**Matching a desired band gap within a set of crystals of space group I-4m2**

To find a crystal among 12 crystals of space group I-4m2 whose band gap is 1.53 eV, within 0.20 eV, we run HSE06 calculations in VASP for one candidate at a time.

Earlier calculations give the mean nearest-neighbour distance for every candidate, as listed in the following table.

```
candidate,mean nearest-neighbour distance (Å)
Mg3Hg2Se5,2.61
Hf2SiGeO8,1.75
Mg4CdSe3S2,2.52
Zn4CdSe3S2,2.43
In3AsP2,2.57
In2CuSbSe2,2.59
ZrSnO4,2.05
Al4GaSb2As3,2.53
Al2InP3,2.40
Ga2In3P5,2.47
SiGeSn2O8,1.75
In3As2P,2.60
```

In earlier results for crystals of space group I-4m2, the mean nearest-neighbour distance and the band gap mostly move in opposite directions, those with a larger mean nearest-neighbour distance having a smaller band gap. We follow this trend in choosing.

A first calculation for In2CuSbSe2 yields a band gap of 0.26 eV. Being below the target, this points to a smaller mean nearest-neighbour distance, so we try Al2InP3 at 2.40 Å. It yields 2.26 eV. A straight line through the last two results puts the target at a mean nearest-neighbour distance of about 2.47 Å. Of the remaining candidates, Ga2In3P5 comes nearest with 2.47 Å, and it gives 1.76 eV. From a linear estimate based on the last two candidates, a mean nearest-neighbour distance of about 2.50 Å should meet the target. The nearest remaining crystal is Mg4CdSe3S2, with 2.52 Å, and its result is 3.05 eV. Here the rule of thumb fails: Mg4CdSe3S2 lies further from the target, which shows that the mean nearest-neighbour distance is not the only factor. Since the result is too high, we move to In3AsP2, whose mean nearest-neighbour distance of 2.57 Å is larger. Its result is 1.02 eV. The result is too low. Following the rule of thumb, we pick Al4GaSb2As3, which has a smaller mean nearest-neighbour distance of 2.53 Å, and obtain 1.41 eV. This is the crystal that was sought, so the search ends here.